Searching crystals that contain aluminium for a target effective hole mass

This page follows a search among 11 crystals that contain aluminium for an effective hole mass of 0.685 mₑ, within 0.050 mₑ. Each candidate gets its own mBJ calculation in VASP. We relax the crystal structures with r2SCAN before these calculations.

Earlier calculations give the minimum direct gap for every candidate, as the following table shows.

```
candidate          minimum direct gap (eV)
Al3B2P5 (R3m)                        2.054
YAl2N3 (C2/c)                        3.025
Sc3Al2InN6 (Pmm2)                    1.958
Sc2Al3B3N8 (Pm)                      3.149
AlIn2As3 (Imm2)                      1.183
La2AlBiO6 (P-6m2)                    3.494
Al2InSb3 (Imm2)                      1.405
YTaNbAlO8 (P2)                       4.316
AlBiO3 (R3m)                         4.017
SrHfAl2O6 (I-42m)                    4.802
AlGa4InN6 (P3m1)                     1.881
```

The choice of candidates follows earlier results for crystals that contain aluminium, in which those with a larger minimum direct gap mostly show a larger effective hole mass. First comes Al3B2P5, with a result of 0.411 mₑ. This is too low, so we move to a crystal with a larger minimum direct gap: YAl2N3, with 3.025 eV. It gives 0.655 mₑ. This crystal meets the target of 0.685 mₑ, so the search ends after two runs.